Goal: find the biaxial strain in the (0001) plane at which the volume per atom of Al4GaAs4P (R3m) equals 22.34 Å³ to within 0.07 Å³. Method: PBE calculations in VASP. The available settings are -2, -1, 0, +1 and +2 %. Values between them cannot be run.

Starting at 0 %, the calculation gives 23.02 Å³. At this point the result is too high. It is known that stretching a crystal usually gives it more volume. Applying this, the next setting is -1 %, and the run gives 22.67 Å³. A linear estimate from the last two runs puts the target near -1.9 %. We use the closest available setting, -2 %. It gives 22.32 Å³. This is within the tolerance, so the search ends.